## Dependence of the density of states near the Fermi level of Zr6FeTe2 (P-62m) on the strain along [1-100] under uniaxial stress and search for a target value

Runs at different values of the strain along [1-100] under uniaxial stress were performed with PBEsol in VASP 6.6.1 in order to bring the density of states near the Fermi level of Zr6FeTe2 (P-62m) to 0.776 states/eV per atom, within 0.007 states/eV per atom. Runs can be carried out at -3, -1.5, 0, +1.5 and +3 % and at no other settings.

A first run at 0 % gives 0.830 states/eV per atom.

The result exceeds the target. The direction of change cannot be inferred from one run alone, so a second run is made at −1.5 %. It gives 0.870 states/eV per atom.

A straight line through the last two results reaches the target at about +2.0 %. The nearest available setting, +1.5 %, gives 0.800 states/eV per atom.

The last two runs define a straight line that meets the target near +2.5 %. The closest setting that can be used is +3 %, which gives 0.779 states/eV per atom.

The target value, 0.776 states/eV per atom, is thus reached within the tolerance, and the search was stopped.